### Finding a crystal with a given shear modulus among crystals of space group P1

The aim is to find which of 13 crystals of space group P1 has a shear modulus of 47.93 GPa, within 2.00 GPa. The shear modulus is calculated with PBEsol in the unnamed code, one candidate at a time. The table below gives the mean nearest-neighbour distance of each candidate, taken from earlier calculations.

| candidate | mean nearest-neighbour distance (Å) |
|---|---|
| KNaLi6Pb2O8 | 2.018 |
| GaInAg2TeSe3 | 2.522 |
| ZnCdSn2As2P2 | 2.453 |
| AlGa4InAs3P3 | 2.401 |
| Si4SnC | 2.028 |
| MgGa2Te3Se | 2.541 |
| Si8GeSn | 2.379 |
| Si6Ge3Sn2C | 2.221 |
| AlAgSiTe3Se | 2.472 |
| Li2ZnGeTe2Se2 | 2.478 |
| Cs3KTl4O4 | 2.508 |
| Ga2CuAgTeSe3 | 2.451 |
| Si2GeSnO8 | 1.683 |

In earlier results for crystals of space group P1, candidates with a larger mean nearest-neighbour distance have mostly had a lower shear modulus. This is used here to narrow the choice.

The first candidate is Si4SnC, and its shear modulus comes out as 63.44 GPa. The result lies above the target, so the next choice is Si6Ge3Sn2C, with a larger mean nearest-neighbour distance of 2.221 Å. This gives 48.62 GPa. This is the crystal the search was looking for, so no further candidates need to be checked.